The task is to find a biaxial strain in the (110) plane for Sr3Ru2SnO9 (P4/mmm). At that biaxial strain in the (110) plane, the in-plane stress should be −6.3 GPa, within 0.6 GPa. Calculations with PBE in VASP 6.6.1 answer this. The settings at which a calculation may be performed are restricted to -2, -1, +1 and +2 %.

The first run is at −1 %. It gives −3.0 GPa.

So far the result was too high. It is known that more stretching needs more tensile stress. That pointed to −2 % as the next setting. The run gave −6.4 GPa.

The value is close enough to the target. No further runs are needed.

Between the runs, the value −6.3 GPa is reached at roughly −1.97 %. This comes from interpolation.